Among 8 crystals that contain nitrogen, one with a minimum direct gap of 0.94 eV, within 0.06 eV, is sought. Calculations with PBE+D3 in ABINIT 10.8.3 are run one candidate at a time. These calculations start from structures relaxed with a different method, PBEsol. The mean atomic mass is known for all candidates. It is listed below.

```
candidate        mean atomic mass (u)
Sn3N4 (I-43d)                   58.88
Si2Ge3SnN8 (Pm)                 36.06
Si3N4 (I-43d)                   20.04
ZnGeN2 (P2_1/c)                 41.51
InAlN2 (Pmc2_1)                 42.45
Ga2InN3 (I-4m2)                 49.38
AlIn2N3 (P-3m1)                 49.77
ZnGeN2 (Pna2_1)                 41.51
```

For crystals that contain nitrogen, earlier results link the mean atomic mass and the minimum direct gap. A higher mean atomic mass mostly means a smaller minimum direct gap. The choice of candidates follows this rule. Si3N4 is the first candidate. It gives 4.29 eV. Since the value is too high, we move to a higher mean atomic mass. The candidate is AlIn2N3 (49.77 u), which gives 0.94 eV. The result is close enough to the target of 0.94 eV. This crystal is the answer, found after two runs.